### Search of crystals that contain sulfur for a crystal of given effective electron mass

I search 12 crystals that contain sulfur for an effective electron mass of 0.13 mₑ ± 0.02 mₑ, calculating one candidate after another with TASK in VASP. The crystal structures were relaxed beforehand with PBEsol.

Earlier calculations supply the following band gaps for the candidates.

```
candidate      structure  band gap (eV)
K3NaH4S4              P1          5.625
ZnHgSeS             P3m1          1.332
GaCuS2             I-42d          1.930
Zn5Te2Se2S           R3m          1.843
CsNbS3              Amm2          1.665
RbNbS3              Amm2          0.471
GaAuS2             I-42d          0.908
AgGaS2             I-42d          2.297
LiAgS       half-Heusler          1.771
KNa3H4S4              P1          5.570
Cd5Te2Se2S           R3m          1.394
NaGaS2             I-42d          4.620
```

Within crystals that contain sulfur, earlier results link a larger band gap to a larger effective electron mass in most cases. I let this steer the search. The search begins with NaGaS2, with an effective electron mass of 0.57 mₑ. That is too high, so I turn to a crystal with a smaller band gap: LiAgS, at 1.771 eV. It gives 0.21 mₑ. Fitting a straight line to the last two results gives a band gap of about 1.138 eV. The nearest candidate left is ZnHgSeS, at 1.332 eV, which gives 0.13 mₑ. The result is close enough to 0.13 mₑ. I take this crystal as the answer.